For SrZrAl2O6 (P4/mmm), the task is to find the pressure at which the density comes to 5.361 g/cm³, give or take 0.010 g/cm³. The runs were done with rigid-ion Morse in LAMMPS 22 Jul 2025. Since the calculations can only be done at 0, 3, 6 and 9 GPa, the question really comes down to which of these settings gets closest.

A first run at 6 GPa gives 5.516 g/cm³.

The current result is too high, and pressure raises the density. Putting those two together, the next setting to try was 0 GPa. It gave 5.367 g/cm³.

That is close enough to 5.361 g/cm³, so no further runs were needed.